This search determines the pressure that brings the lattice parameter b of Ge2Se6C (C222) to 12.117 Å (tolerance 0.010 Å). Each run is a PBE calculation in GPAW. Runs are available only at 0, 1.5, 3 and 4.5 GPa.

At 0 GPa, the starting point, the result is 12.335 Å.

The last result is too high. Given that pressure usually shortens the lattice parameters, the search continues with 3 GPa. The result there is 12.121 Å.

The result matches the target of 12.117 Å within the tolerance, so the search stops after two runs.